## Finding the strain along [110] under uniaxial stress at which AgAuSn (I4/mmm) reaches a target volume per atom

We want a volume per atom of 19.56 Å³ for AgAuSn (I4/mmm), within 0.02 Å³. The setting to change is the strain along [110] under uniaxial stress. All runs are PBEsol calculations in the unnamed plane-wave code. Only a fixed set of settings can be used. These are -3, -1.5, 0, +1.5 and +3 %.

The first setting is +1.5 %. It gives 19.84 Å³. The last run gives a value that is too high. The next setting follows from the fact that stretching a crystal usually gives it more volume. It is 0 %, and it gives 19.72 Å³. Fit a straight line to the last two points. It predicts the target at about -2.0 %. So we try -1.5 %, which gives 19.66 Å³. A straight line through the last two runs reaches the target at about -4.0 %. The nearest available setting is -3 %. It gives 19.56 Å³. It is within the tolerance. So four runs were enough to reach the target.